The task here is to find the biaxial strain in the (100) plane at which the volume per atom of SnSiO4 (Cmmm) comes to 10.18 Å³, within 0.02 Å³. We answer it by calculation with rigid-ion Morse in LAMMPS. Calculations are available only at the following settings: -1.6, -0.8, 0, +0.8 and +1.6 %.

Starting at +1.6 %, we find 10.28 Å³. The value so far is too high. Since stretching a crystal usually gives it more volume, the next setting lies on the side that corrects this, and it is 0 %. It gives 10.08 Å³.

A linear estimate from the last two runs places the target near +0.80 %. We take the nearest available setting, +0.8 %, and obtain 10.18 Å³. This is close enough to the target, and no further run is needed.